Suppose we need the mean nearest-neighbour distance of GaInSe2 (I222) to be 2.6919 Å, within 0.0020 Å. Calculations with r2SCAN in GPAW 26.7.0 tell us which biaxial strain in the (001) plane achieves this. Calculations are available only at the following settings: 0, +1.2, +2.4 and +3.6 %.

The first run, at 0 %, gives 2.6695 Å. With the result too low, we can rely on a simple physical fact: stretching a crystal usually moves its atoms apart. The setting that this suggests next is +1.2 %, and it gives 2.6832 Å. Drawing a straight line through the two most recent results, the target lies at roughly +2.0 %. At the nearest setting, +2.4 %, the result is 2.6933 Å. This is within the tolerance, so the search ends here after three runs.